## Finding the right band gap among crystals that contain nitrogen

Using CP2K with PBE, we calculate the band gap of 8 crystals that contain nitrogen one at a time until one comes within 0.060 eV of 1.485 eV. For guidance, the table below gives the known mean atomic mass of every candidate.

| candidate | structure | mean atomic mass (u) |
|---|---|---|
| GaInAsN | Pmm2 | 68 |
| Al2GaInN4 | Cm | 37 |
| YAl2InN4 | P3m1 | 39 |
| TiNbW3N5 | P3m1 | 76 |
| GaIn5SbN5 | P3m1 | 70 |
| ZrTiSi2N4O2 | P1 | 28 |
| AlGa4P4N | Cm | 44 |
| Si4GePbN8 | Pm | 36 |

For crystals that contain nitrogen, a higher mean atomic mass has mostly gone along with a smaller band gap in earlier results. That trend guides which candidate to try.

1. Our first calculation, for GaInAsN, yields 0.000 eV.
2. With the result below the target, we try YAl2InN4, whose mean atomic mass of 39 u is lower. Its result is 1.456 eV.

So this crystal is the one sought, found in two runs.